The question was at which biaxial strain in its plane the electron affinity of GaTe (single layer) would be 3.590 eV, with a tolerance of 0.007 eV. It was answered by runs with PBEsol in VASP. The runs were restricted to the following settings: -1, -0.5, 0, +0.5 and +1 %.

At 0 %, the starting point, the result was 3.550 eV. Because the value was too low and the direction of change was not yet known, +1 % was tried next, with a result of 3.626 eV. A linear estimate from the last two runs gave about +0.53 %, and the calculation was therefore made at +0.5 %, the nearest setting, yielding 3.586 eV. This was within the tolerance, and the search ended.